**Adjustment of share of Ba replaced by Sr to set the lattice parameter c of Ba2ZrSnO6 (P4/mmm)**

At what share of Ba replaced by Sr does the lattice parameter c of Ba2ZrSnO6 (P4/mmm) equal 8.27 Å to within 0.01 Å? This is determined by MACE-MPA-0 calculations in MACE. Calculations are available only at the following settings: 0, 25, 50, 75 and 100 %.

The first run, at 25 %, gives 8.37 Å. Too high. With one point the direction is undetermined, so the next run is at 0 %: 8.40 Å. Because the last step increased the distance to the target, the next run is made on the other side, at 50 %. It yields 8.33 Å. From the last two runs a linear estimate gives about 93 %, so the next run is at 100 %, the nearest setting to it. It returns 8.27 Å. The deviation from 8.27 Å is within the tolerance. The search is complete after four runs.